## Target maximum zone-centre phonon frequency without LO shift in crystals of space group P-6m2 that contain silicon

We calculate the maximum zone-centre phonon frequency without LO shift of 12 crystals of space group P-6m2 that contain silicon one after the other with PBEsol in the unnamed code, until a value lies within 10 cm⁻¹ of 332 cm⁻¹. For each candidate, the bulk modulus is known from earlier calculations:

| candidate | bulk modulus (GPa) |
|---|---|
| SrMgSi | 38 |
| ZrNi6Si4 | 206 |
| TaNi6Si4 | 219 |
| W2SiGe | 224 |
| TiTaSi2 | 170 |
| Y2Sc2Si3 | 66 |
| Mo2SiP | 225 |
| Nb2SiC | 217 |
| Nb6AlSiC4 | 229 |
| Mo2SiC | 275 |
| TaSiC2 | 217 |
| Ca3SiTe | 37 |

Within crystals of space group P-6m2 that contain silicon, earlier results link a higher bulk modulus to a higher maximum zone-centre phonon frequency without LO shift in most cases. Candidates are chosen with this in mind. The search begins with ZrNi6Si4, which gives 432 cm⁻¹. Since the value is above the target, the next candidate has a lower bulk modulus: TiTaSi2 at 170 GPa, giving 416 cm⁻¹. The result exceeds the target. Moving to a lower bulk modulus, we take Y2Sc2Si3 (66 GPa), which gives 366 cm⁻¹. Too high. Next is SrMgSi, whose bulk modulus is lower at 38 GPa. Result: 338 cm⁻¹. The search therefore ends: this is the crystal sought.